Finding the biaxial strain in the (001) plane that gives HfTa2NbC4 (Cm) the density we want

At what biaxial strain in the (001) plane does the density of HfTa2NbC4 (Cm) reach 12.93 g/cm³, to within 0.02 g/cm³? In this example we answer that question with LDA calculations in SIESTA 5.4.2. You cannot pick any setting you like, though. A run can be carried out at -2.25, -1.5, -0.75 and 0 % only.

We begin at 0 %, which gives 12.80 g/cm³. At the moment the value is too low. It helps to recall that stretching a crystal usually lowers its density. Following this, we choose -1.5 %, and the result is 13.08 g/cm³. If we draw a straight line through the last two results, it meets the target at roughly -0.70 %. We therefore run at -0.75 %, the closest available setting, and get 12.94 g/cm³. The result is close enough to the target value of 12.93 g/cm³, so no further runs are needed.